# Finding a crystal with a chosen band gap among crystals that contain antimony

Among 11 crystals that contain antimony, we look for one with a band gap of 0.562 eV within 0.080 eV, calculating the band gap with rSCAN in GPAW for one candidate at a time. The calculations start from crystal structures relaxed with r2SCAN. For all candidates, the mean atomic mass is known in advance, as the following table shows.

<table>
<tr><th>candidate</th><th>structure</th><th>mean atomic mass (u)</th></tr>
<tr><td>SnSb</td><td>CsCl type</td><td>120</td></tr>
<tr><td>Al3SbAsP</td><td>P3m1</td><td>51</td></tr>
<tr><td>TaSbO5</td><td>Pmc2_1</td><td>55</td></tr>
<tr><td>AlSb</td><td>NiAs type</td><td>74</td></tr>
<tr><td>KMgSb</td><td>P4/nmm</td><td>62</td></tr>
<tr><td>Al2InSbP2</td><td>Imm2</td><td>59</td></tr>
<tr><td>Rb6SbPTe8</td><td>Amm2</td><td>105</td></tr>
<tr><td>K3SbCl6</td><td>Fm-3m</td><td>45</td></tr>
<tr><td>AlInSbP</td><td>P3m1</td><td>74</td></tr>
<tr><td>Ga4Sb2AsP</td><td>Cm</td><td>79</td></tr>
<tr><td>Al3InSb4</td><td>P-43m</td><td>85</td></tr>
</table>

For crystals that contain antimony, earlier results link a higher mean atomic mass to a mostly smaller band gap, and the search relies on this link.

1. For the first candidate, SnSb, the calculation yields 0.000 eV.
2. This is too low, so we turn to a crystal with a lower mean atomic mass: Rb6SbPTe8, with 105 u, which gives 0.624 eV.

This crystal is the one the search looks for, so it ends here.